BN (wurtzite) and the biaxial strain in the (0001) plane needed for a target band gap

To find where the band gap of BN (wurtzite) comes to 4.945 eV, within 0.030 eV, we vary the biaxial strain in the (0001) plane and calculate each setting with PBEsol in Quantum ESPRESSO. Each candidate setting must come from this list: -3, -1.5, 0, +1.5 and +3 %.

Starting at 0 %, we get 5.017 eV. That is too high, and one run does not show which way to go, so we try +3 %. It gives 5.236 eV. A linear estimate places the target around -1.0 %. We take the nearest setting, -1.5 %, and obtain 4.861 eV. The target of 4.945 eV lies between the results for -1.5 % and 0 %, two neighbouring settings, yet neither result falls within the tolerance. The closer one is 0 %, with 5.017 eV. A straight line between the two results reaches the target at about -0.7 %.